**The strain along [1-100] under uniaxial stress that brings GaN (wurtzite) to a chosen uniaxial stress**

Which strain along [1-100] under uniaxial stress puts the uniaxial stress of GaN (wurtzite) at 4.4 GPa, allowing 0.9 GPa either way? Runs with LDA in GPAW provide the answer. Runs were possible at a fixed set of values, namely -3, -1.5, +1.5 and +3 %.

We start at +3 %. The result is 8.7 GPa.

So far the value is too high. Physics tells us that more stretching needs more tensile stress. That points the search toward -1.5 %. The run there gives -4.3 GPa.

Drawing a straight line through the last two results points to about +1.5 %. The closest setting we can use is +1.5 %. It gives 4.4 GPa.

That is within the tolerance, so the search ends here.